# Search among crystals of three elements for a target minimum direct gap

Among 9 crystals of three elements, one with a minimum direct gap of 0.65 eV within 0.06 eV is searched for. Each candidate is calculated in turn with PBE+D3(BJ) using the unnamed plane-wave code.

The following table gives the mean atomic mass of each candidate, known in advance.

| candidate | structure | mean atomic mass (u) |
|---|---|---|
| GaInSe2 | C2/m | 85.62 |
| SnSb2O6 | R3 | 50.91 |
| MoTeSe | P-6m2 | 100.84 |
| YGaN2 | P-4m2 | 46.66 |
| W3SeS5 | Cm | 87.87 |
| Al2SbBr | Cm | 63.91 |
| In2TeSe | Cm | 109.05 |
| Bi4Te3S3 | R3m | 131.49 |
| Bi4Te3S3 | C2/m | 131.49 |

Among crystals of three elements, a higher mean atomic mass has mostly been found together with a smaller minimum direct gap in earlier calculations, and the search is guided accordingly.

Bi4Te3S3 (C2/m) is calculated first, giving 0.18 eV. This is too low, so a crystal with a lower mean atomic mass is taken next: In2TeSe, with 109.05 u. It gives 0.61 eV. The search among the crystals ends here, since this one fulfils the condition.